I want to find the strain along [1-100] under uniaxial stress at which Cd2TeSe (P3m1) has a minimum direct gap of 0.378 eV, within 0.008 eV. For this, I run TPSS calculations in VASP. The geometries had been relaxed with PBEsol before I ran these calculations. The protocol allows runs at -3, -2, -1 and 0 % and at no other settings.

I start at 0 %. The result is 0.480 eV.
The first run, at the extreme end of the available settings, gave a result that was too high, so only the settings on one side of it remain. I continue with -1 %, which gives 0.440 eV.
I estimate the target at about -2.6 % with a straight line through the previous two runs. Running at -3 %, the nearest setting, I obtain 0.360 eV.
The results at -3 % and -1 % bracket the target. Next I take -2 %, between the two, with a result of 0.399 eV.
Between -3 % and -2 % there is no further setting to try, and the target of 0.378 eV falls between their results. Neither is within the tolerance. Closest: -3 %, giving 0.360 eV. Linear estimate for the target: about -2.5 %.

Below, the runs described in this protocol are given in the order in which I made them.

```
strain (%)	minimum direct gap (eV)
0	0.480
-1	0.440
-3	0.360
-2	0.399
```